The question is which of 11 crystals that contain gallium has a band gap of 0.747 eV, within 0.050 eV. I calculate the band gap with PBE+SOC in SIESTA 5.4.2, one candidate at a time. The structures come from an earlier relaxation with PBEsol, not with the method used here.

The table below lists the mean atomic mass of each candidate, which is already known.

\begin{tabular}{lrr}
\hline
candidate & structure & mean atomic mass (u) \\
\hline
AlGa2SbAs2 & P3m1 & 73.0 \\
Ga2In4As3N3 & Cm & 72.1 \\
Ga2SbAs & P3m1 & 84.0 \\
AlGaSbAs & R3m & 73.3 \\
Al2GaIn2N5 & R3m & 42.3 \\
YAlGaInN4 & Cm & 44.6 \\
Ga2InSb3 & I-4m2 & 103.3 \\
AlGa3As3P & Pm & 61.5 \\
Ga2InP3 & I-4m2 & 57.9 \\
AlGaIn2N4 & Cm & 47.8 \\
Ga2AsP & P3m1 & 61.3 \\
\hline
\end{tabular}

The choice follows a trend from earlier results for crystals that contain gallium: a higher mean atomic mass mostly comes with a smaller band gap.

1. The first candidate is Ga2InSb3, with a band gap of 0.000 eV.
2. That is too low, so I take a crystal with a lower mean atomic mass next: AlGa2SbAs2, whose mean atomic mass is 73.0 u. It gives 0.000 eV.
3. The result falls short, so a crystal with a lower mean atomic mass comes next. For AlGaIn2N4 (47.8 u) I get 0.766 eV.

This lies within the tolerance, so the search ends with this crystal after three runs.